The task is to find the strain along [100] under uniaxial stress that brings the transverse strain of Ba2SrTi3O9 (Cmmm) to 0.373 %, within 0.040 %. Each run is a PBEsol calculation in GPAW. Only the settings -1.6, -0.8, +0.8 and +1.6 % are open to us.

At +0.8 %, the first run yields -0.183 %. So far the value is too low. We know that a crystal that is stretched in one direction usually shrinks across it. The search therefore moves to -1.6 %. The result is 0.386 %. The target was 0.373 %. This result lies within the tolerance, so we stop after two runs.